Matching a target volume per atom in Au8SO3 (P-42m) through the biaxial strain in the (001) plane

At what biaxial strain in the (001) plane does Au8SO3 (P-42m) get a volume per atom of 18.48 Å³, within 0.01 Å³? Calculations with PBEsol in VASP answer that. Runs were only possible at -1.6, -0.8, 0, +0.8 and +1.6 %, so the answer is limited to those points.

The first run, at 0 %, gives 18.54 Å³.

The value so far is too high. Since stretching a crystal usually gives it more volume, the next setting to try is -1.6 %, which gave 18.48 Å³.

This one is within tolerance: 18.48 Å³ at -1.6 %. That makes two runs in all.